Here is how I looked for the biaxial strain in the (001) plane that brings the in-plane stress of ZrSiS (P4/nmm) to 7.128 GPa, within 0.700 GPa. All runs used PBEsol in CP2K. Runs are possible at -2.4, -1.2, +1.2 and +2.4 % and at no setting in between.

The run at −1.2 % came first, with −3.849 GPa. With the current value too low, and given that more stretching needs more tensile stress, the sensible next step was +1.2 %. It produced 3.578 GPa. A linear estimate from the last two runs gives about +2.3 %. Running at +2.4 %, the nearest setting available, gave 6.814 GPa. That was close enough, so the search ended after three runs.